Searching crystals of space group I4_1/amd for a given band gap

Which of these 8 crystals of space group I4_1/amd has a band gap of 3.8 eV, within 0.2 eV? We'll check them one by one, using TASK in GPAW. The geometries here were relaxed with PBEsol first. These calculations used them as they were.

The table lists the mean atomic mass for each candidate. We have those numbers already.

| candidate | mean atomic mass (u) |
|---|---|
| SiO2 | 20 |
| ScPO4 | 23 |
| GeO2 | 35 |
| MgHfN2 | 58 |
| YPO4 | 31 |
| SnO2 | 50 |
| TiO2 | 27 |
| ZnCr2O4 | 33 |

Earlier results on crystals of space group I4_1/amd tell us something. Mean atomic masses and band gaps mostly move in opposite directions there. A higher mean atomic mass points to a smaller band gap. That guides the search.

1. Start with SiO2. It comes out at 8.6 eV.
2. Above target. Next is SnO2, whose mean atomic mass is higher, at 50 u. We get 3.3 eV.
3. That's below the target. We go for a lower mean atomic mass: GeO2, with 35 u. Result: 3.9 eV.

This crystal fits. The search ends here.